### Searching over the biaxial strain in the (010) plane for a wanted density in Ge2SiN4 (Cc)

The target for Ge2SiN4 (Cc) is a density of 5.25 g/cm³, within 0.02 g/cm³. The setting to find is the biaxial strain in the (010) plane, and PBEsol calculations in GPAW are used for it. Only a fixed set of settings can be run here: -4.5, -3, -1.5 and 0 %.

A first run at -4.5 % comes out at 5.36 g/cm³. We are too high at the moment. Since stretching a crystal usually lowers its density, -3 % is the sensible next step. It comes out at 5.24 g/cm³. That matches 5.25 g/cm³ within the tolerance, so no more runs are needed.